## Picking a crystal by its density of states near the Fermi level from among crystals of space group Cmmm that contain nitrogen

I had 12 crystals of space group Cmmm that contain nitrogen and wanted one with a density of states near the Fermi level of 0.665 states/eV per atom, give or take 0.030 states/eV per atom. Using PBEsol in SIESTA 5.4.2, I calculated the density of states near the Fermi level for one candidate after another.

Earlier calculations already give the volume per atom of each candidate, and I have collected them in the table below.

```
candidate  volume per atom (Å³)
Zr3NbN4                    11.5
Mn2Co2N                    10.0
Nb2Al2CN3                  10.0
Nb2W2CN3                   10.5
Nb2V2CN3                    9.8
Fe2Ni2N                    10.0
ZrV3N4                      9.4
Ti2Nb2CN3                  10.2
Ta2Nb2CN3                  10.7
ZrRu3N4                    10.1
ZrTi3N4                    10.0
ZrHf3N4                    11.5
```

In earlier results for crystals of space group Cmmm that contain nitrogen, a larger volume per atom is mostly paired with a lower density of states near the Fermi level. I used that pattern to decide which candidate to try.

1. I began with Ti2Nb2CN3 and got 0.391 states/eV per atom.
2. That is too low, so next comes a crystal with a smaller volume per atom: ZrV3N4, with 9.4 Å³. It gives 0.670 states/eV per atom.

That meets the target of 0.665 states/eV per atom, so this crystal is the one.